**Finding a target lattice parameter c among crystals of space group P-4m2**

We look for a crystal with a lattice parameter c of 5.45 Å, within 0.06 Å. There are 9 crystals of space group P-4m2 to choose from. Each candidate is calculated on its own, with optB86b-vdW in VASP 6.6.1.

Each candidate has a known mean atomic mass. You find it in the following table.

```
candidate,mean atomic mass (u)
ZrHfSe4,97.6
Al2AsP,40.0
ZrGeO4,38.0
GaAgSe2,83.9
GaAgTe2,108.2
B2AsN,27.6
MgGeP2,39.7
ZrNbO4,41.4
ZnGeP2,50.0
```

For crystals of space group P-4m2, earlier results show that a higher mean atomic mass mostly goes with a larger lattice parameter c. We use this to pick the next candidate. For MgGeP2, the first candidate, the lattice parameter c is 5.93 Å. The result is too high. Next comes a crystal with a lower mean atomic mass. We take B2AsN (27.6 u) and get 4.30 Å. From the last two points, a straight line suggests a mean atomic mass near 36.1 u. We take ZrGeO4, which has 38.0 u. The result is 5.41 Å. This value is close enough to 5.45 Å. We have found our crystal.